The density of Ta2NbVO10 (Pm) should reach 5.627 g/cm³, within 0.006 g/cm³. The strain along [100] under uniaxial stress needed for this is found by MACE-MPA-0 calculations in MACE 0.3.16. The available settings are limited to 0, +1, +2 and +3 %.

The first run, at 0 %, gives 5.663 g/cm³. As the value is too high and stretching a crystal usually lowers its density, the next run uses +2 %. The result is 5.590 g/cm³. By linear estimate from the last two runs, the target lies at about +1.0 %. The run at +1 %, the nearest setting available, gives 5.627 g/cm³. With the target of 5.627 g/cm³ met within tolerance, no further run is needed. The search took three runs.